This section describes a search for the pressure that brings the lattice parameter a of TiAl3 (I4/mmm) to 3.75 Å, with a tolerance of 0.01 Å. All runs use PBE in CP2K. Only the settings 0, 3, 6 and 9 GPa are available for runs.

At 3 GPa, a value of 3.81 Å is obtained in the first run.

So far the result is too high. It is known that pressure usually shortens the lattice parameters. The search is therefore moved to 9 GPa, and 3.75 Å is obtained. This is within the tolerance around the target of 3.75 Å, and the search is ended after two runs.